Finding the biaxial strain in the (10-10) plane that sets the volume per atom of K2HgAs (P6_3/mmc)

At which biaxial strain in the (10-10) plane does the volume per atom of K2HgAs (P6_3/mmc) reach 31.874 Å³, within 0.060 Å³? Calculations with PET-MAD-S 1.6 in UPET 0.3.1 answer this. Only the values -1, 0, +1 and +2 % can be sampled in the calculations.

The search begins at 0 %, which gives 31.453 Å³. The value is too low at this point. We moved to +2 %, since stretching a crystal usually gives it more volume. The new value is 32.066 Å³. From a straight line through the last two points, the target lies at about +1.4 %. The run at +1 % gives 31.746 Å³. The results for +1 % and +2 % lie on either side of the target of 31.874 Å³. These settings are neighbours. Neither is within the tolerance, so no setting fits. The nearest result is 31.746 Å³, from +1 %. Between the two, a straight line reaches the target at about +1.4 %.